Crystals of three elements: selection by effective electron mass

The 9 crystals of three elements considered here are calculated one at a time with r2SCAN+D4 in VASP, until one gives an effective electron mass of 0.105 mₑ within 0.010 mₑ. The geometries were taken from an earlier relaxation with r2SCAN.

The following table gives, for each candidate, the minimum direct gap as found in earlier calculations.

| candidate | structure | minimum direct gap (eV) |
|---|---|---|
| BaCu2O2 | I4_1/amd | 1.653 |
| Al2SiO5 | P-1 | 6.751 |
| ZnCd3Se4 | P2_1 | 1.215 |
| MgHg4S5 | I-4 | 0.565 |
| AlIn3N4 | Pm | 0.742 |
| MgZnSe2 | R3m | 2.239 |
| Ba2Bi2O5 | P2_1/c | 2.392 |
| Mg5Te3Se2 | Cm | 2.831 |
| Mg5ZnO6 | P-6m2 | 3.471 |

Earlier results for crystals of three elements show that those with a larger minimum direct gap mostly have a larger effective electron mass. This guides the choice of candidate.

The search begins with BaCu2O2, which gives 0.369 mₑ. The result exceeds the target. The next candidate is therefore AlIn3N4, whose minimum direct gap is smaller at 0.742 eV, and it yields 0.106 mₑ. As the value meets the target of 0.105 mₑ within the tolerance, the search ends with this crystal.